Our goal is a crystal with a formation energy of −2.183 eV/atom, within 0.080 eV/atom, among 11 crystals that contain indium. With PBEsol in VASP 6.6.1, we calculate one candidate at a time until we find one.

From earlier calculations we know the volume per atom of each candidate, and these values are collected in the table that follows.

| candidate | structure | volume per atom (Å³) |
|---|---|---|
| InCd2Ag | F-43m | 20.797 |
| ScInSeS2 | P2/m | 22.523 |
| AlInO3 | I4/mcm | 9.920 |
| GdInO3 | P-3m1 | 13.034 |
| Mg2InPO2 | I4/mmm | 14.405 |
| GaIn3S6 | P1 | 24.794 |
| Al2GaInN4 | I-4 | 11.789 |
| GaInCdTe4 | P222 | 33.134 |
| Sc2AlIn2N5 | Imm2 | 11.251 |
| InBr | Cmcm | 30.262 |
| In3AsP2 | Pmm2 | 26.303 |

Among crystals that contain indium, earlier results show that the formation energy is mostly higher when the volume per atom is larger, which gives us a sensible order in which to test the candidates. We begin the search with InCd2Ag, obtaining a formation energy of 0.075 eV/atom. The result lies above the target. Following the rule of thumb, we pick a crystal whose volume per atom is smaller, namely Sc2AlIn2N5 (11.251 Å³), and obtain −0.938 eV/atom. Because the value is above the target, we look for a smaller volume per atom and take AlInO3 (9.920 Å³). Its result is −2.228 eV/atom. With this result the search is over, because this crystal is the one being sought.